Calculations with PBE+D3(BJ) in the unnamed code serve to find the biaxial strain in the (001) plane that brings the volume per atom of Ru2Br3Cl3 (Pm) to 24.81 Å³, to within 0.03 Å³. Calculations are available only at -0.5, 0, +0.5 and +1 %, so the answer must be chosen from these settings.

At 0 %, the starting point, the result is 24.48 Å³.

It is known that stretching a crystal usually gives it more volume. The present value is too low, so the search moves to +0.5 % and obtains 24.65 Å³.

The last two points, joined by a straight line, meet the target at roughly +0.97 %. The closest available setting is +1 %, with a result of 24.82 Å³.

The result is within the tolerance, which ends the search after three runs.

The table that follows gives each run in turn, from first to last.

```
strain (%)  volume per atom (Å³)
0                          24.48
0.5                        24.65
1                          24.82
```